At which pressure does Si7Ge4PbC4 (P3m1) have a mean nearest-neighbour distance of 2.1095 Å, within 0.0020 Å? To be answered by PET-OMat-S calculations in UPET. Runs are available only at 0, 2.5, 5 and 7.5 GPa.

Start at 7.5 GPa. Result: 2.0907 Å.

Because pressure usually brings the atoms closer together, a value that is too low calls for a step toward 2.5 GPa. Run at 2.5 GPa: 2.1087 Å.

The result is close enough to 2.1095 Å. Search ends.